Among 10 crystals that contain molybdenum, I look for one with a mean nearest-neighbour distance of 2.6880 Å, allowing 0.0300 Å either way. Each candidate is calculated separately with LDA in SIESTA 5.4.2. For every candidate I already know the mean atomic mass, as the following table shows.

\begin{tabular}{lrr}
\hline
candidate & structure & mean atomic mass (u) \\
\hline
TiMo3N2 & Imm2 & 60.6 \\
ReMoP2Cl2 & P-6m2 & 69.2 \\
HfTi2Mo3N6 & P3m1 & 53.8 \\
Mo4N3 & I4/mmm & 60.8 \\
Ta5MoC3N3 & P3m1 & 89.9 \\
Mo2SeS3 & P3m1 & 61.2 \\
WMo & Cmme & 139.9 \\
WMoO6 & P4/nmm & 47.0 \\
HfCo2MoSi2 & Pmn2\_1 & 74.7 \\
Re2MoO9 & I4/mmm & 51.0 \\
\hline
\end{tabular}

Within crystals that contain molybdenum, the earlier data show that a higher mean atomic mass usually means a larger mean nearest-neighbour distance. This guides which crystal I look at next. My first calculation is for Mo2SeS3, and it gives 2.4138 Å. The value falls short of the target, so I move to Ta5MoC3N3, whose mean atomic mass of 89.9 u is higher. The calculation gives 2.1737 Å. For Ta5MoC3N3 the result went against the rule of thumb and away from the target. This tells me that more than the mean atomic mass matters, and I go on with the search. To bring the value up, I go to a crystal with a higher mean atomic mass: WMo (139.9 u). It gives 2.7062 Å. That matches the target of 2.6880 Å, and I stop after three runs.